### Crystals that contain barium: picking a crystal by its volume per atom

Find one of 13 crystals that contain barium whose volume per atom is 26.60 Å³, within 0.70 Å³. You compute the candidates one after another using PBEsol in GPAW. The mean atomic mass is known for all candidates and appears in the following table.

| candidate | mean atomic mass (u) |
|---|---|
| Ba2ZrPbO6 (P4/mmm) | 66.9 |
| BaHgF4 (R-3m) | 69.0 |
| BaTiO3 (I4/m) | 46.6 |
| Ba2TiTaO6 (Fm-3m) | 59.9 |
| Ba2CaWO6 (I4/m) | 59.5 |
| Ba2FePbO6 (Fm-3m) | 63.4 |
| Ba3SnS4 (Pm-3m) | 82.4 |
| Ba2SiGe (Amm2) | 93.8 |
| BaMnPF (P4/nmm) | 60.6 |
| Ba2TiSnO6 (P4mm) | 53.7 |
| BaCaCd2Si2 (Pmm2) | 76.4 |
| BaNb2PbO6 (P4/mmm) | 62.6 |
| Ba3Ta4Pb3S16 (C2/m) | 87.3 |

Among crystals that contain barium, those with a higher mean atomic mass mostly have a larger volume per atom in earlier results, and this guides our choice. The search begins with Ba2CaWO6. The calculation yields a volume per atom of 14.66 Å³. To raise the value, you take Ba3SnS4, with a higher mean atomic mass (82.4 u), and obtain 30.21 Å³. Joining the last two results by a straight line, you expect the target at a mean atomic mass of about 77.1 u. You pick BaCaCd2Si2, at 76.4 u, and get 26.47 Å³. The value is close enough to 26.60 Å³, so this crystal is the answer.